PBE calculations in CP2K are used to find the biaxial strain in the (111) plane at which MgO (rock salt) has a mean nearest-neighbour distance of 2.1589 Å, to within 0.0030 Å. Runs are limited to -1.5, 0, +1.5 and +3 %.

First run at 0 %: 2.1421 Å.

The last result is too low, and stretching a crystal usually moves its atoms apart. The next run therefore uses +1.5 % and gives 2.1604 Å. This is within the tolerance, so the search ends.